At which strain along [11-20] under uniaxial stress does the minimum direct gap of TiGeO4 (P-3m1) reach 3.02 eV, within 0.01 eV? We answer this with PBEsol calculations in Quantum ESPRESSO. Keep in mind that runs can be done at 0, +0.75, +1.5 and +2.25 % and nowhere in between.

The search begins at 0 %, which gives 3.11 eV.

The first result, taken at an end of the range, was too high. That leaves settings on one side only, so we go on with +0.75 %, which yields 3.04 eV.

The result moved toward the target but did not reach it. Going further, to +1.5 %, gives 2.98 eV.

The target 3.02 eV falls between the results of the neighbouring settings +0.75 % and +1.5 %. Both are outside the tolerance, so no setting succeeds. The nearest is +0.75 % with 3.04 eV, and a line through both results crosses the target at roughly +1.00 %.

The following table summarises each run in the order of calculation.

| strain (%) | minimum direct gap (eV) |
|---|---|
| 0 | 3.11 |
| 0.75 | 3.04 |
| 1.5 | 2.98 |